Of 10 films with (100) faces, the aim was to identify one with a work function of 4.61 eV, to within 0.09 eV. The work function was obtained with PBEsol in VASP, candidate by candidate.

Before the search, the mean nearest-neighbour distance of every candidate was available from earlier work, and these values were tabulated as follows.

| candidate | crystal structure | film | mean nearest-neighbour distance (Å) |
|---|---|---|---|
| Bi2SO2(100) | I4/mmm | 5.7 Å | 2.3633 |
| Tl2NiSnTe4(100) | I-42m | 12.5 Å | 2.7433 |
| Fe2As(100) | P4/nmm | 3.6 Å | 2.3584 |
| TaPt3(100) | Pmmn | 6.8 Å | 2.6872 |
| TiIrO4(100) | Cmmm | 12.8 Å | 1.9207 |
| IrRuO4(100) | P-42_1m | 6.7 Å | 1.9238 |
| SrNi2Ge2(100) | I4/mmm | 12.4 Å | 2.4828 |
| BaAg2As2(100) | I4/mmm | 9.0 Å | 2.7229 |
| Ni3Mo(100) | Pmmn | 4.2 Å | 2.3956 |
| HfSi(100) | Pnma | 6.8 Å | 2.5203 |

For films with (100) faces, a larger mean nearest-neighbour distance had mostly coincided with a smaller work function in earlier results, so candidates were selected with this in mind.

For the first candidate, BaAg2As2(100), the calculation gave a work function of 3.48 eV.

To bring the value up, the search moved to a smaller mean nearest-neighbour distance: Bi2SO2(100), with 2.3633 Å, gave 4.31 eV.

The result was too low. A candidate with a smaller mean nearest-neighbour distance was therefore chosen, Fe2As(100) at 2.3584 Å, and it gave 4.56 eV.

This crystal therefore matched the target of 4.61 eV, and the search was complete after three runs.